# Search among crystals that contain tin for a target effective electron mass

We search 13 crystals that contain tin for an effective electron mass of 0.338 mₑ within 0.040 mₑ. The effective electron mass of each candidate is calculated separately with r2SCAN+D3(BJ) in VASP 6.6.1. The structures were not relaxed with the method used here but with r2SCAN. The band gap of each candidate is known from earlier calculations. The values are listed below.

| candidate | structure | band gap (eV) |
|---|---|---|
| Si2Sn2Se7S | P1 | 2.03 |
| CsSnP | P4/nmm | 0.84 |
| Sn3N4 | P6_3/m | 0.54 |
| Mg2GeSnO6 | Cc | 2.70 |
| Si3SnSe7S | P1 | 2.27 |
| SiGeSn2O8 | Pmmm | 1.81 |
| Sn3N4 | I-43d | 0.55 |
| MgSnAsP | I2_12_12_1 | 1.36 |
| Si2GeSnO8 | P3 | 3.63 |
| Cd2Sn2AsP3 | C2 | 0.57 |
| ZnCu2SnSeS3 | C2 | 0.40 |
| SrCaSn2O6 | Pmma | 2.68 |
| SiSn3Se7S | P1 | 1.98 |

The choice of candidates is guided by earlier results for crystals that contain tin. In these, the effective electron mass is mostly larger when the band gap is larger.

Candidate 1 is Sn3N4 (P6_3/m). Its effective electron mass is 0.107 mₑ. This result is too low, so the next candidate should have a larger band gap. It is MgSnAsP, with a band gap of 1.36 eV, and gives 0.126 mₑ. The result is below the target. A larger band gap is chosen next: SiGeSn2O8, with 1.81 eV, which gives 0.253 mₑ. A linear estimate from the last two results places the target near a band gap of 2.11 eV. The closest remaining candidate is Si2Sn2Se7S, at 2.03 eV, which gives 0.861 mₑ. Drawing a straight line through the last two results gives a band gap near 1.84 eV. SiSn3Se7S, with a band gap of 1.98 eV, is the nearest candidate left and yields 0.330 mₑ. This value is within the tolerance. The search ends with this crystal, after five runs.